### A search of crystals of space group P4/mmm for a target volume per atom

Our question is which of 12 crystals of space group P4/mmm has a volume per atom equal to 16.27 Å³, within a tolerance of 0.30 Å³. We answer it by calculating one candidate at a time, with PET-OMat-S in UPET.

The following table lists the known mean atomic mass of each crystal.

| candidate | mean atomic mass (u) |
|---|---|
| Ti2TaAlRu4 | 88.5 |
| Sc5NiAg4 | 71.5 |
| CdNiO2 | 50.8 |
| FeCo | 57.4 |
| Al9CuAg2 | 43.5 |
| HfNbPC | 78.6 |
| ZrTaC2 | 74.0 |
| Ru6SiGe | 88.4 |
| Zn3PtTeSe3 | 94.5 |
| NiSi | 43.4 |
| TiTaW2 | 149.1 |
| ZrGa5Co | 71.3 |

It helps to know a trend seen in earlier results for crystals of space group P4/mmm: a higher mean atomic mass usually comes with a larger volume per atom. We rely on this trend when picking candidates. Our starting candidate is NiSi, whose volume per atom is found to be 11.24 Å³. The result falls short of the target. Following the rule of thumb, we move to a higher mean atomic mass and calculate Zn3PtTeSe3, whose mean atomic mass is 94.5 u. The result is 20.12 Å³. A linear estimate from the last two results suggests a mean atomic mass of roughly 72.3 u. Among those left, Sc5NiAg4 is the nearest, at 71.5 u. Its result is 19.38 Å³. The result lies above the target. We therefore turn to Al9CuAg2, which has a lower mean atomic mass of 43.5 u, and obtain 16.28 Å³. This crystal therefore meets the target of 16.27 Å³, and the search is complete. It took four runs.